The question is which biaxial strain in the (0001) plane gives Sc2Ta2Al3 (P6/mmm) an in-plane stress of 2.7 GPa, to within 0.3 GPa, and it is answered by PBEsol calculations in VASP 6.6.1. Calculations are available only at -1, -0.5, +0.5 and +1 %, so the answer has to be chosen from among these settings.

Starting at -1 %, the result is -3.0 GPa. The result up to now is too low. It is known that more stretching needs more tensile stress, so the setting should be changed in that sense, and we therefore try -0.5 %, obtaining -1.4 GPa.

The linear estimate from the last two runs is about +0.78 %, so the next run is at the nearest available setting, +1 %. It gives 2.7 GPa. That is close enough to the target, and the search is complete after three runs.

In order of execution, the runs just described are summarised below.

```
strain (%),in-plane stress (GPa)
-1,-3.0
-0.5,-1.4
1,2.7
```